### Tuning the band gap of BaSnO3 (cubic perovskite) by share of Ba replaced by Sr

For BaSnO3 (cubic perovskite), the share of Ba replaced by Sr is sought that gives a band gap of 0.383 eV, with a tolerance of 0.030 eV. All runs use PBE in Quantum ESPRESSO. No setting other than 0, 33.3, 66.7 and 100 % can be used in the runs.

Run 1, at 66.7 %, gives 0.758 eV. Too high. To learn which direction lowers it, the next run is at 0 %, which gives 0.399 eV. This meets the target of 0.383 eV within the tolerance, and the search stops here.